The maximum zone-centre phonon frequency without LO shift of crystals that contain copper and the search for a target value

I wanted to find out which of 11 crystals that contain copper had a maximum zone-centre phonon frequency without LO shift of 420.08 cm⁻¹, within 20.00 cm⁻¹. The candidates were calculated one at a time with PET-OMAD-S in UPET 0.3.1.

Earlier calculations had given the mean nearest-neighbour distance for each candidate, as shown in the following table.

```
candidate              mean nearest-neighbour distance (Å)
Al2Cu5Pt (R-3m)                                       2.47
AlCuIr (half-Heusler)                                 2.44
Li3Cu3AsN (Pmmm)                                      2.04
AlGaCu6 (Pmm2)                                        2.56
LiCuB2C2 (Imm2)                                       1.75
CuGe4Te2Se3 (R3m)                                     2.73
Al2CuGeC (P3m1)                                       2.17
Lu3CuTe2S3 (P-62m)                                    2.44
AlCuS2 (I-42d)                                        2.27
In3CuSb2S2 (P-4m2)                                    2.56
AlCuPt (Imm2)                                         2.60
```

Earlier results showed a trend for crystals that contain copper: those with a larger mean nearest-neighbour distance mostly had a lower maximum zone-centre phonon frequency without LO shift. This guided which candidate was tried.

The first candidate was CuGe4Te2Se3, with a calculated maximum zone-centre phonon frequency without LO shift of 178.65 cm⁻¹. To bring the value up, a candidate with a smaller mean nearest-neighbour distance was needed. The choice was AlGaCu6, at 2.56 Å, and its result was 296.25 cm⁻¹. Because the result was too low, the search turned to a smaller mean nearest-neighbour distance. AlCuIr, with a mean nearest-neighbour distance of 2.44 Å, gave 277.36 cm⁻¹. The result for AlCuIr moved away from the target, against the rule of thumb, which showed that the mean nearest-neighbour distance was not all that mattered. The search continued. Since the result was below the target, I moved to a smaller mean nearest-neighbour distance and took AlCuS2 (2.27 Å). This gave 431.03 cm⁻¹. This crystal was therefore the one sought, found after four runs.